The aim is to find, among 11 crystals of four elements, one with a shear modulus of 129 GPa within 3 GPa. Candidates are calculated one by one using PET-OMAD-S+D3(BJ) in UPET 0.3.1.

Each candidate's volume per atom has already been calculated. The values are summarised in the table below.

| candidate | structure | volume per atom (Å³) |
|---|---|---|
| ScAl2GaN4 | P-42m | 11.38 |
| Al2Ga4PN5 | C2 | 12.15 |
| AlGaInP3 | Imm2 | 21.30 |
| GaInAsP | Pmm2 | 23.28 |
| SiGe4SnN8 | Pm | 12.30 |
| AlGaIn4P6 | P3m1 | 23.01 |
| YAl2InN4 | R3m | 10.59 |
| Ga4In2AsP5 | Cm | 21.59 |
| CaMgPb2P4 | I-4 | 27.23 |
| Si2Ge3SnN8 | Pm | 12.13 |
| Rb2GeSnBr6 | P4/mmm | 33.59 |

Among crystals of four elements, a larger volume per atom has mostly gone with a lower shear modulus in earlier results. The search uses this to decide which candidate to try.

The first candidate is Ga4In2AsP5, with a calculated shear modulus of 36 GPa. As the value falls short of the target, a crystal with a smaller volume per atom is chosen next. This is YAl2InN4, at 10.59 Å³, and the result is 130 GPa. That matches the target within the tolerance, and the search stops.